# Screening crystals of space group C2/m for a given Young's modulus

Among 11 crystals of space group C2/m, I searched for one whose Young's modulus equals 439 GPa to within 7 GPa, using PET-OMAD-S calculations in UPET, one candidate at a time.

From earlier calculations, I have the following values of mean nearest-neighbour distance for the candidates.

| candidate | mean nearest-neighbour distance (Å) |
|---|---|
| TiVB2 | 2.02 |
| Hf2W5N7 | 2.15 |
| HfNb2C3 | 2.23 |
| CdCuS2 | 2.36 |
| ZrTa3C4 | 2.22 |
| Zr6CN5 | 2.27 |
| YScIn2N4 | 2.29 |
| NbP2 | 2.45 |
| TaPd5 | 2.71 |
| YSc4InN6 | 2.22 |
| WMoSi4 | 2.59 |

To choose among the candidates, I relied on earlier results for crystals of space group C2/m: in these, the Young's modulus is mostly lower where the mean nearest-neighbour distance is larger.

The first candidate is HfNb2C3, whose Young's modulus comes out as 386 GPa. Because this is too low, I picked Hf2W5N7 next, with a smaller mean nearest-neighbour distance (2.15 Å). The calculation yields 292 GPa. The result of Hf2W5N7 departs from the expected trend and moves away from the target, so more than the mean nearest-neighbour distance is involved. The search went on. Since the result falls short of the target, the next candidate has a smaller mean nearest-neighbour distance. I took TiVB2 (2.02 Å) and obtained 435 GPa. That is within the tolerance of the target, and I stopped the search at this crystal.